# Finding the strain along [001] under uniaxial stress that gives Sr2RuSnO6 (I4/m) a chosen uniaxial stress

The question here is at which strain along [001] under uniaxial stress the uniaxial stress of Sr2RuSnO6 (I4/m) reaches -3.0 GPa, within 0.3 GPa. We answer it with SevenNet-0 calculations in SevenNet 0.13.0. The settings we can run are -1.6, -0.8, +0.8 and +1.6 %, and those are the only ones available to us.

First we try +1.6 %. The result is 2.5 GPa. Here the physics tells us where to go: more stretching needs more tensile stress. Our value is too high, so we step to -0.8 % and get -1.4 GPa. Putting a straight line through the last two results puts the target at roughly -1.78 %. The closest setting is -1.6 %, and there we get -2.9 GPa. That is within the tolerance, and the search stops after three runs.